The aim is to find the biaxial strain in the (001) plane at which the density of Ti2CuS4 (spinel) reaches 3.898 g/cm³, within 0.008 g/cm³. This is determined with r2SCAN calculations in VASP. Runs are available at -2, -1, 0, +1 and +2 % and at no intermediate or further settings.

The run at 0 % is the first and gives 3.844 g/cm³.

Because stretching a crystal usually lowers its density, a value that is too low indicates which side to search. The next setting was −2 %, and the result was 3.921 g/cm³.

A straight line through the last two runs reaches the target at about −1.4 %. The nearest available setting is −1 %, which gives 3.881 g/cm³.

The results for the neighbouring settings −2 % and −1 % enclose 3.898 g/cm³, but both miss it by more than the tolerance. The search therefore finds no suitable setting. The closest value is 3.881 g/cm³ for −1 %, and a straight line between the two results gives about −1.4 %.